Target: a band gap of 3.21 eV for CsLuS2 (R-3m), within 0.02 eV. Setting varied: share of Lu replaced by La. Method: HSE06 in the unnamed code. The structures used here come from an earlier relaxation with PBEsol. The data set covers 0, 33.3, 66.7 and 100 % and no other settings.

First run: at 0 %, 2.94 eV.
At the end setting of the first run, the value was too low. So the search can only move one way. 33.3 % comes next, with a result of 3.09 eV.
A linear estimate from the last two runs gives about 60 %. We run at the nearest setting, 66.7 %, and get 3.21 eV.
This matches the target of 3.21 eV within the tolerance. The search stops after three runs.